The target was a maximum zone-centre phonon frequency without LO shift of 248.40 cm⁻¹, with a tolerance of 20.00 cm⁻¹, and the candidates were 10 crystals that contain tungsten. Each run used PBEsol in the unnamed code and covered a single candidate.

Earlier calculations had given the mean nearest-neighbour distance for every candidate. These values are collected in the following table.

| candidate | mean nearest-neighbour distance (Å) |
|---|---|
| IrW7 (Pm-3) | 2.572 |
| W3Mo2C5 (P-6m2) | 2.186 |
| W2SiB (P-6m2) | 2.330 |
| AlW2 (Fmmm) | 2.679 |
| TiNiCuW (F-43m) | 2.590 |
| Ta2WC3 (Cmcm) | 2.196 |
| W3MoN4 (P3m1) | 1.983 |
| TaIrWMo (F-43m) | 2.727 |
| Al4W5 (P-3m1) | 2.607 |
| HfAlW (P-6m2) | 2.713 |

The choice was guided by earlier results for crystals that contain tungsten: among them, a larger mean nearest-neighbour distance mostly came with a lower maximum zone-centre phonon frequency without LO shift.

A first run was made for Ta2WC3, giving 665.14 cm⁻¹.

Since the last result was too high, a candidate with a larger mean nearest-neighbour distance was taken. For AlW2 (2.679 Å), 357.30 cm⁻¹ was obtained.

The last value exceeded the target, so TaIrWMo, with its larger mean nearest-neighbour distance of 2.727 Å, was calculated next, giving 215.49 cm⁻¹.

The linear estimate from the last two runs was a mean nearest-neighbour distance of about 2.716 Å. Among the crystals left, HfAlW, at 2.713 Å, was nearest, and its calculation gave 235.32 cm⁻¹.

With the value inside the tolerance around the target of 248.40 cm⁻¹, this crystal was the answer, found after four runs.